At which strain along [0001] under uniaxial stress does the maximum zone-centre phonon frequency without LO shift of NiMoP2 (P6_3/mmc) come to 291.81 cm⁻¹, to within 1.00 cm⁻¹? Calculations with MACE-MPA-0 in MACE are used to answer this. Calculations are available only at the following settings: -1.2, 0, +1.2 and +2.4 %.

The first run, at 0 %, gives 300.10 cm⁻¹. Being too high, this value calls for a second run, since the direction cannot be inferred from one point. At +2.4 % the result is 284.03 cm⁻¹. From the last two runs, a linear estimate puts the target at about +1.2 %. Of the settings available, +1.2 % lies closest, and there the result is 291.49 cm⁻¹. With this result inside the tolerance, the search is complete after three runs.